### Search over share of Cu replaced by Au for the lattice parameter a of YCu (CsCl type)

This search looks for the share of Cu replaced by Au that gives YCu (CsCl type) a lattice parameter a of 4.91 Å, with a tolerance of 0.01 Å. All runs use PBEsol in VASP. The available settings are limited to 0, 33.3, 66.7 and 100 %.

Starting at 66.7 % gives a value of 4.96 Å.

Too high, but the direction is not yet known, so the next run is at 0 %. It gives 4.84 Å.

A linear estimate from the last two results puts the target near 39 %. The closest setting is 33.3 %, which gives 4.90 Å.

This lies within the tolerance of the target, so the search ends.